Which of 12 crystals that contain bromine has a maximum zone-centre phonon frequency without LO shift of 163.1 cm⁻¹, within 6.0 cm⁻¹? We answer this by calculating the maximum zone-centre phonon frequency without LO shift of one candidate after another with PET-MAD-S 1.6+D3(BJ) in UPET 0.3.1.

Earlier calculations give the mean nearest-neighbour distance for every candidate, as listed in the following table.

```json
[
  {"candidate": "Li5Br2Cl3", "structure": "R-3m", "mean nearest-neighbour distance (Å)": 2.5863},
  {"candidate": "HgBr2", "structure": "P4_2/nmc", "mean nearest-neighbour distance (Å)": 2.6503},
  {"candidate": "Na4AgBr2F3", "structure": "Immm", "mean nearest-neighbour distance (Å)": 2.4333},
  {"candidate": "LiSbBr4", "structure": "R-3m", "mean nearest-neighbour distance (Å)": 2.8284},
  {"candidate": "LiLaBr4", "structure": "R-3m", "mean nearest-neighbour distance (Å)": 2.9963},
  {"candidate": "Zn2AsBr", "structure": "P2", "mean nearest-neighbour distance (Å)": 2.3950},
  {"candidate": "BiTeBr", "structure": "P6_3mc", "mean nearest-neighbour distance (Å)": 3.0478},
  {"candidate": "Ca2BrCl3", "structure": "P3m1", "mean nearest-neighbour distance (Å)": 2.7677},
  {"candidate": "TaGaAs2Br2", "structure": "Pm", "mean nearest-neighbour distance (Å)": 2.5623},
  {"candidate": "AgAuIBr", "structure": "P3m1", "mean nearest-neighbour distance (Å)": 2.7942},
  {"candidate": "Cs2Ca2BrCl5", "structure": "Cmmm", "mean nearest-neighbour distance (Å)": 2.9196},
  {"candidate": "Cs2PdBr6", "structure": "Fm-3m", "mean nearest-neighbour distance (Å)": 2.7719}
]
```

For crystals that contain bromine, earlier results indicate that the maximum zone-centre phonon frequency without LO shift is mostly lower where the mean nearest-neighbour distance is larger. This trend guides the search.

Na4AgBr2F3 is calculated first and gives a maximum zone-centre phonon frequency without LO shift of 304.1 cm⁻¹. Since the result exceeds the target, the next candidate has a larger mean nearest-neighbour distance. This is LiSbBr4 (2.8284 Å), which gives 241.4 cm⁻¹. Being above the target, the result calls for a larger mean nearest-neighbour distance. The next candidate, LiLaBr4 at 2.9963 Å, gives 173.0 cm⁻¹. A straight line through the two most recent results meets the target at a mean nearest-neighbour distance near 3.0206 Å. The nearest remaining candidate, BiTeBr with 3.0478 Å, gives 164.1 cm⁻¹. The search is thus complete after four runs, with this crystal as the result.